To find the pressure at which ZrN (rock salt) attains a Grüneisen parameter of 1.756, within 0.006, we performed a series of PBEsol calculations with VASP. Since runs are possible only at 0, 2.5, 5 and 10 GPa, the answer is restricted to these values.

At 2.5 GPa, the initial run gives 1.768.

Being too high, this result called for a second run to establish the direction of change. At 10 GPa, we obtain 1.681.

Because the values at 2.5 GPa and 10 GPa lie on either side of the target, the following run was placed at 5 GPa, in between, and gives 1.737.

No available setting reached the target of 1.756 within the tolerance. Although it lies between the results for the adjacent settings 2.5 GPa and 5 GPa, both miss it, with 2.5 GPa coming closest at 1.768. A straight line between the two results would reach the target at about 3.5 GPa.